This entry records the search for the biaxial strain in the (100) plane at which the minimum direct gap of GaAlN2 (Cm) reaches 2.723 eV, within 0.020 eV. Each run is a PBEsol calculation performed in Quantum ESPRESSO 7.5. Calculations are available only at the following settings: -0.75, 0, +0.75 and +1.5 %.

The search begins at 0 %, where the result is 2.911 eV. This is above the target. Since a single run does not show which direction to take, a second run is made at −0.75 %. It gives 3.014 eV. A linear estimate based on the last two results places the target near +1.37 %. The closest setting that can be used is +1.5 %, and it yields 2.668 eV. With the target enclosed by the runs at 0 % and +1.5 %, the following calculation is made at the intermediate setting +0.75 %, giving 2.791 eV. No available setting meets the tolerance. The target of 2.723 eV lies between the results for the neighbouring settings +0.75 % and +1.5 %, but neither is close enough. The closer of the two is +1.5 %, with 2.668 eV. Linear interpolation between the two results reaches the target at about +1.16 %.